Which of 16 crystals that contain copper has a formation energy of −1.62 eV/atom, within 0.07 eV/atom? To answer this, we calculate the formation energy of one candidate after another with PBEsol in VASP.

Earlier work has established the mean nearest-neighbour distance of all candidates. The values are as follows.

| candidate | structure | mean nearest-neighbour distance (Å) |
|---|---|---|
| LiCu3O2 | Pn-3m | 2.1633 |
| HfTiCu2Ge2 | Cmcm | 2.5499 |
| Ti2Al2Cu | R3m | 2.6867 |
| CuPd2Sn | P-6m2 | 2.5979 |
| ScGa3Cu4O8 | P-3m1 | 1.8831 |
| Mg3Cu5 | C222 | 2.6119 |
| Nb2CoCu | Pm | 2.5796 |
| InCu2Sb | P4/mmm | 2.8790 |
| Co2CuBiO4 | C2/m | 1.9679 |
| GaInCu2O4 | C2/m | 1.8944 |
| BaCu2Se2 | I4/mmm | 2.6491 |
| InCu2Sb | P-6m2 | 2.5825 |
| Al2Cu3Ag | P3m1 | 2.5780 |
| CuAgSb2S4 | Pmn2_1 | 2.3745 |
| Li2CuAs | Heusler | 2.5673 |
| GaCuW2O8 | P2 | 1.8908 |

Among crystals that contain copper, a larger mean nearest-neighbour distance has mostly gone together with a higher formation energy in earlier results. We use this tendency to choose among the candidates. The first calculation, for CuAgSb2S4, yields a formation energy of −0.24 eV/atom. This is too high, so a crystal with a smaller mean nearest-neighbour distance is taken next: ScGa3Cu4O8, with a mean nearest-neighbour distance of 1.8831 Å. It gives −1.64 eV/atom. This meets the requirement, and the search is complete after two runs.